In this section I look for the share of Zn replaced by Cd that brings the mean nearest-neighbour distance of ZnS (zinc blende) to 2.50 Å, within 0.02 Å, with calculations done in LAMMPS at the Stillinger-Weber level. Only the settings 0, 25, 50, 75 and 100 % were available for the runs.

The search begins at 25 %, where the result is 2.38 Å. This value is lower than the target, and to find out which way to go a second run was made at 50 %, which gives 2.40 Å. Because the last step was in the right direction but too small, 75 % was tried next, further along, and it gives 2.44 Å. The last step went in the right direction but not far enough, so the next run was made further on at 100 %, which gives 2.53 Å. Neither 75 % nor 100 % meets the tolerance, although the target of 2.50 Å lies between their results and the two settings are neighbours. The closest result is 2.53 Å, from 100 %. Drawing a straight line between both results gives about 92 % for the target.